**Finding the right pressure for a chosen maximum zone-centre phonon frequency without LO shift in BaAgBi (P6_3/mmc)**

Calculations with optB88-vdW, run in CP2K, are used here to find the pressure that brings the maximum zone-centre phonon frequency without LO shift of BaAgBi (P6_3/mmc) to 127.3 cm⁻¹ within 0.4 cm⁻¹. The calculations can only be run at a fixed set of settings: 0, 0.5, 1 and 1.5 GPa.

The first run, at 1 GPa, gives 124.6 cm⁻¹. With the value too low and no direction yet known, the next calculation goes to 0.5 GPa. It returns 121.9 cm⁻¹.

By a linear estimate from the last two runs, the target lies near 1.50 GPa. The run at 1.5 GPa, the nearest setting available, gives 127.1 cm⁻¹. That meets the target: at 1.5 GPa, the value is 127.1 cm⁻¹, after three runs in all.